**Locating a target value of volume per atom among crystals of space group P4/mmm**

This section describes a search among 8 crystals of space group P4/mmm for a volume per atom of 19.383 Å³ (tolerance 0.800 Å³). Candidates were calculated sequentially with LDA in VASP. The table below lists the candidates together with their mean atomic mass, which is known in advance.

| candidate | mean atomic mass (u) |
|---|---|
| CsPbBr2F | 104 |
| HfTiGe2O6 | 47 |
| ZnSnS2 | 62 |
| Ba2TaFeO6 | 61 |
| SrCaTe2 | 96 |
| Nb2VMoSi8 | 46 |
| Li5AlTeN2 | 24 |
| Sr2MnCoO6 | 39 |

Earlier results for crystals of space group P4/mmm show that those with a higher mean atomic mass mostly have a larger volume per atom, and this trend was used to guide the choice of candidates.

1. The calculation for CsPbBr2F, the first candidate, gives 32.334 Å³.
2. As the result exceeds the target, we turned to Ba2TaFeO6, whose mean atomic mass is lower (61 u). The calculated value is 12.693 Å³.
3. The result is under the target, so we moved to SrCaTe2, a crystal with a higher mean atomic mass (96 u). Its value is 32.679 Å³.
4. The value lies above the target. The next candidate, ZnSnS2, has a lower mean atomic mass of 62 u and yields 19.349 Å³.

This crystal meets the requirement, and no further candidates were examined.